# Target density of MnFeNi9Pt (P4mm): search over biaxial strain in the (110) plane

Runs with PBE in VASP determine at which biaxial strain in the (110) plane the density of MnFeNi9Pt (P4mm) comes to 10.088 g/cm³, within 0.030 g/cm³. The settings open to calculation are -2, -1, 0, +1 and +2 %, and no others.

The first run, at 0 %, gives 9.960 g/cm³. The value so far is too low. Since stretching a crystal usually lowers its density, the next run uses -1 %, which gives 10.089 g/cm³. The result is within the tolerance, and the search stops. Between the runs, 10.088 g/cm³ is reached at about -0.99 % by interpolation.